Au2P3 (C2/m): search over share of P replaced by As for a target distance to the site's neighbours

Question for this entry: at which share of P replaced by As does the distance to the site's neighbours of Au2P3 (C2/m) come to 2.365 Å (within 0.006 Å)? I answer it with PBEsol runs in VASP 6.6.1. For this, I am restricted to runs at 0, 5.56, 8.33 and 16.67 %.

At 0 % the result is 2.238 Å.

My starting point was already at the end of the range, and the result there was too low. That leaves only one direction to go, so the next run was 5.56 %, which gave 2.367 Å.

Good enough: the result is within tolerance, and I made two runs in total.

Interpolated between the runs, the setting for exactly 2.365 Å is about 5.47 %.